This part searches for a value of the share of Cr replaced by Co that brings the net spin moment per atom of CrSBr (single layer) to 1.000 μB. Results within 0.040 μB count as a match. The method is PBEsol, and the program is VASP. The structures used here come from an earlier relaxation with PBE. The set of possible settings is 0, 25, 50 and 75 %, and no others can be run.

At 50 %, the first run gives 0.500 μB. The result is below the target. With only one run, the direction is not yet known. A second run at 75 % gives 0.252 μB.

The last step was in the wrong direction. The search turns around. The run at 0 % gives 1.000 μB. This is within the tolerance. The search is complete.

All runs are collected in the following table. They appear in the order in which they were done.

| share replaced (%) | net moment per atom (μB) |
|---|---|
| 50 | 0.500 |
| 75 | 0.252 |
| 0 | 1.000 |